This section follows a search for the strain along [111] under uniaxial stress that brings the band gap of MgO (rock salt) to 7.384 eV, with a tolerance of 0.020 eV, based on G0W0@LDA runs in ABINIT 10.8.3. The crystal structures used here had been relaxed beforehand with PBEsol. Runs are available at 0, +1, +2 and +3 % and at no other settings, which means the setting in question can only be one of these.

The initial run is made at 0 % and gives 7.510 eV. The first run sat at one end of the available settings, and its value came out too high. That left settings on one side only, so the search moved to +1 %, which gave 7.390 eV. This lies within the tolerance, so the search ends here after two runs.